### Search among crystals of space group P4/mmm for a given volume per atom

I searched 9 crystals of space group P4/mmm for a volume per atom of 19.2 Å³ within 0.5 Å³. The volume per atom of each candidate was computed individually with SevenNet-l3i5 in SevenNet. The following table gives the known mean atomic mass for every candidate.

```
candidate,mean atomic mass (u)
Sr2ZrHfO6,54
La2MgGeO6,47
NaBiS2,74
MgIn3,92
La2ZrNiO6,52
ZnGaCu2,66
TaClO2,62
Ba2CuHgO4,75
ZrNbN2,53
```

For crystals of space group P4/mmm, earlier results indicate that the volume per atom is mostly larger where the mean atomic mass is higher. I chose the candidates accordingly.

A first calculation for MgIn3 gave 25.6 Å³.

As the result was above the target, the next candidate needed a lower mean atomic mass. NaBiS2, with 74 u, gave 23.3 Å³.

With the result too high, a lower mean atomic mass was called for, and TaClO2 (62 u) came next, giving 19.0 Å³.

That places the crystal within the tolerance, and the search among the candidates ended there.